The target is a band gap of 3.3 eV, within 0.1 eV, among 13 crystals that contain germanium. The band gap is obtained for one candidate at a time from TASK calculations in GPAW 26.7.0. All values refer to crystal structures that had been relaxed with r2SCAN in an earlier step.

The mean atomic mass of each candidate is already known and is listed below.

| candidate | mean atomic mass (u) |
|---|---|
| MgGeN2 (R-3m) | 31.24 |
| Si2Ge4SnPb (I-4) | 84.07 |
| HfGeO4 (Cmmm) | 52.52 |
| SiGe3C4 (P-43m) | 36.75 |
| Zn2SiGeAs4 (I-4) | 66.40 |
| Si2GeSn (Pmm2) | 61.88 |
| HfGeO4 (I4_1/a) | 52.52 |
| Ge3SnTe4 (C2/m) | 105.88 |
| ZnCu2GeSe4 (I-42m) | 72.62 |
| Si11Ge (Pmm2) | 31.80 |
| Ti2SiGeO8 (I-4) | 27.04 |
| Cu2HgGeS4 (I-42m) | 66.07 |
| GeSe2 (I-42d) | 76.86 |

Within crystals that contain germanium, earlier results show a smaller band gap mostly accompanying a higher mean atomic mass, which guides the selection.

For SiGe3C4, the first candidate, the calculated band gap is 2.4 eV.

This is too low, so a crystal with a lower mean atomic mass is taken next: Ti2SiGeO8, whose mean atomic mass is 27.04 u. It gives 3.2 eV.

This crystal is the one looked for, and no further candidates need to be examined.